Question: what biaxial strain in the (010) plane gives HfTiGe2O8 (C2/m) a band gap of 3.11 eV, within 0.01 eV? The runs below use G0W0@PBE as implemented in VASP 6.6.1. The crystal structures were relaxed beforehand with r2SCAN. I can run calculations only at the following settings: -2, -1, 0, +1 and +2 %.

The first run, at 0 %, gives 3.13 eV. This is too high. A single run does not tell me the direction, so I add a run at +2 % and get 3.09 eV.

A straight line through the last two runs reaches the target at about +1.0 %. The nearest available setting is +1 %, which gives 3.11 eV. That is within the tolerance, so the search ends here.